We have been determining, by calculation with PBEsol in GPAW, which strain along [010] under uniaxial stress gives Ti2Ta3C5 (C2/m) a uniaxial stress of -11.411 GPa to within 1.000 GPa. The set of settings we were able to run comprises -1.5, -0.75, +0.75 and +1.5 % and nothing else.

A first run at -0.75 % yielded -5.333 GPa.

Since more stretching needs more tensile stress, and the value found so far was too high, the search shifted to -1.5 %, where the result was -11.030 GPa.

Since this is within the tolerance, the search was complete.